Which biaxial strain in the (0001) plane gives CaH2O2 (P-3m1) a band gap of 5.030 eV, to a tolerance of 0.010 eV? Runs with rSCAN in GPAW settle the question. Before these calculations, the structures were relaxed with PBE+D3(BJ). The available runs are limited to the settings -1.5, -0.75, 0, +0.75 and +1.5 %.

The first calculation, at 0 %, yields 4.903 eV. This is too low, and a single run cannot show which way to move, so a second run is made at -0.75 %. It gives 4.968 eV.

Drawing a straight line through the two latest results gives roughly -1.47 %. The run is made at -1.5 %, the nearest available, and returns 5.036 eV. This falls within the tolerance of the target, so the search ends.